Search for the pressure that yields a target minimum direct gap in LiI (rock salt)

This search addresses the pressure at which LiI (rock salt) attains a minimum direct gap of 5.67 eV (tolerance 0.01 eV), using GPAW at the r2SCAN+D3(BJ) level. No settings other than 0, 1, 2 and 3 GPa were available for the calculations.

The search is started at 2 GPa, where 5.64 eV is obtained.

Since the value is too low and its dependence on the setting is not yet known, a run at 1 GPa is added, giving 5.46 eV.

Since the previous step increased the deviation, a run on the opposite side, at 3 GPa, is performed and gives 5.67 eV.

The tolerance is therefore satisfied, and the search was completed after three runs.